I looked for the strain along [100] under uniaxial stress that brings the mean nearest-neighbour distance of CrW2CN2 (Amm2) to 2.1195 Å, within 0.0007 Å, using PBEsol in VASP and trying one setting after another. The settings open to us are -1, -0.5, 0, +0.5 and +1 %, and no other values can be run.

To begin with I tried +0.5 %, which gave 2.1266 Å.

Since the value was too high and stretching a crystal usually moves its atoms apart, the sensible next step was -0.5 %. It gave 2.1197 Å. Since this lies within the tolerance, the search was complete after two runs.